Screening crystals of space group Pa-3 for a chosen minimum direct gap

Aim of this series: pick out, from 8 crystals of space group Pa-3, a crystal with a minimum direct gap of 3.13 eV within 0.06 eV, calculating one candidate at a time with r2SCAN in VASP. Structures used here came from an earlier relaxation with PBE.

Before the runs, the mean atomic mass of all candidates was available, as follows.

| candidate | mean atomic mass (u) |
|---|---|
| ZnS2 | 43.17 |
| HfS2 | 80.87 |
| RuSe2 | 86.34 |
| GeO2 | 34.88 |
| RuS2 | 55.06 |
| CdS2 | 58.84 |
| GaP | 50.35 |
| GaHO2 | 25.68 |

The next candidate was chosen using earlier results for crystals of space group Pa-3, in which a higher mean atomic mass mostly came with a smaller minimum direct gap.

A first calculation on GaP gave a minimum direct gap of 0.47 eV. Result too low. Moved to a lower mean atomic mass with GaHO2 (25.68 u): 3.09 eV. That matched the target of 3.13 eV within the tolerance, and the search among crystals stopped here.